## Search for the biaxial strain in the (001) plane that gives B3AsN2 (I-4m2) a target elastic constant C11

At which biaxial strain in the (001) plane does B3AsN2 (I-4m2) have an elastic constant C11 of 538.39 GPa? A deviation of up to 6.00 GPa is accepted. The search uses PBEsol calculations run in Quantum ESPRESSO. Only the settings -1.6, -0.8, 0, +0.8 and +1.6 % are available for runs.

The search starts at 0 %. The result is 566.39 GPa.

The result lies above the target. The direction of change is not yet known. A second run follows at −0.8 %. It gives 595.18 GPa.

Drawing a straight line through the last two runs puts the target at about +0.78 %. The run is made at +0.8 %, as close as possible. It gives 537.59 GPa.

This value is within the tolerance around the target of 538.39 GPa. The search is complete after three runs.